Which of 11 crystals that contain sulfur has a minimum direct gap of 1.8 eV, within 0.1 eV? To answer this, the minimum direct gap is calculated candidate by candidate at the r2SCAN level using VASP 6.6.1. The geometries used here were obtained from earlier relaxations with r2SCAN+D3(BJ). For each candidate, the mean atomic mass is available in advance and is shown below.

| candidate | mean atomic mass (u) |
|---|---|
| WMoSe2S2 (P3m1) | 84 |
| Pd3P2S8 (P-3m1) | 49 |
| As2S3 (P2_1/c) | 49 |
| W4TeSe4S3 (P3m1) | 106 |
| Sb2Te2S (Cm) | 106 |
| In2S3 (R-3m) | 65 |
| Sn2Se3S (P3m1) | 84 |
| Mo2TeSe2S (P2_1/m) | 85 |
| SnSeS (P3m1) | 77 |
| WMo2S6 (P-6m2) | 63 |
| P8Se11S (P1) | 57 |

The choice of candidates is guided by the observation, from earlier results for crystals that contain sulfur, that a higher mean atomic mass tends to coincide with a smaller minimum direct gap.

We begin with In2S3, for which the minimum direct gap is 1.4 eV.

As this falls short of the target, a crystal with a lower mean atomic mass is chosen next: Pd3P2S8, with 49 u, which gives 1.8 eV.

This crystal thus satisfies the target, and the search ends after two runs in total.